**Screening of crystals that contain scandium for a prescribed elastic constant C11**

The search covers 16 crystals that contain scandium, with a target elastic constant C11 of 355.06 GPa and a tolerance of 10.00 GPa. Calculations are made with PET-OMat-S in UPET 0.3.1, one candidate at a time.

The table below lists the volume per atom of every candidate, as obtained in earlier calculations.

| candidate | structure | volume per atom (Å³) |
|---|---|---|
| ScIn2N3 | P3m1 | 15.55 |
| MgSc4MnSe8 | F-43m | 25.06 |
| Sc2Ga2InN5 | R-3m | 11.15 |
| Sc3TlC | Pm-3m | 18.91 |
| ScAl2InN4 | P4/mmm | 10.61 |
| LiLu4ScS8 | F-43m | 23.81 |
| ScAlCdCu | F-43m | 17.53 |
| ScAs | rock salt | 20.70 |
| ScMoC2 | P6_3/mmc | 11.11 |
| Sc4Al3Ru | Im-3m | 18.45 |
| ScAlFe2O6 | R3 | 10.44 |
| ScFeTe3 | cubic perovskite | 26.81 |
| ScNiSb | half-Heusler | 18.94 |
| ScGaN2 | P4/mmm | 10.83 |
| ScAlP2 | P3m1 | 23.51 |
| ScTiO3 | cubic perovskite | 11.41 |

Among crystals that contain scandium, a larger volume per atom has mostly been found together with a lower elastic constant C11 in earlier calculations, and the search is guided accordingly.

The search starts with LiLu4ScS8, for which 76.45 GPa is obtained.

This is too low, so a crystal with a smaller volume per atom is taken next: Sc2Ga2InN5, with 11.15 Å³. It gives 357.45 GPa.

The crystal sought is thus identified after two runs.